The minimum direct gap of crystals that contain oxygen: locating a crystal with a wanted value

The task is to find which of 11 crystals that contain oxygen has a minimum direct gap of 3.713 eV, within 0.100 eV. For this, the minimum direct gap of one candidate after another is calculated with LDA+U, using SIESTA. Before these calculations, the crystal structures had been relaxed with PBEsol. The mean atomic mass of each candidate is already known and is listed in the following table.

| candidate | structure | mean atomic mass (u) |
|---|---|---|
| TiSnPb2O6 | P4/mmm | 67.7 |
| ZrTiO4 | P2/c | 33.8 |
| KAuRe2O8 | I-4 | 61.4 |
| TiSi2O6 | C222 | 22.2 |
| Sr2ZrTiO6 | Pmm2 | 41.0 |
| ZrHf3O8 | Amm2 | 62.9 |
| TiO2 | I4_1/amd | 26.6 |
| LiAuRe2O8 | I-4 | 58.7 |
| TiO2 | P3_121 | 26.6 |
| NiCO3 | R-3c | 23.7 |
| SnO2 | P3_221 | 50.2 |

Earlier results for crystals that contain oxygen show that those with a higher mean atomic mass mostly have a smaller minimum direct gap. This is used to guide the choice of the next candidate. First, TiSnPb2O6 is calculated, and a value of 2.117 eV is found. A lower mean atomic mass should bring the value up, so Sr2ZrTiO6 is chosen, with 41.0 u. Its result is 2.747 eV. The value is too low. The next candidate is therefore TiO2 (I4_1/amd), whose mean atomic mass of 26.6 u is lower, and 2.814 eV is found for it. This result is too low, so a crystal with a lower mean atomic mass is chosen next: TiSi2O6, whose mean atomic mass is 22.2 u. It gives 4.482 eV. A linear estimate from the last two results gives a mean atomic mass of about 24.2 u for the target. Among those left, NiCO3 is nearest with 23.7 u. It gives 3.671 eV. Since the result is close enough to the target, 3.713 eV, this crystal is taken as the answer.